We look for the pressure that brings the minimum direct gap of KNaTa2O6 (Amm2) to 2.358 eV (tolerance 0.005 eV), calculating with LDA in GPAW. The crystal structures were relaxed beforehand with PBEsol. The available settings are 0, 2.5, 5, 7.5 and 10 GPa, and no others.

Run one is at 2.5 GPa and yields 2.300 eV.

The value is below the target. To see which way the setting acts, we try 7.5 GPa and get 2.355 eV.

That matches 2.358 eV within the tolerance, so no more runs are needed.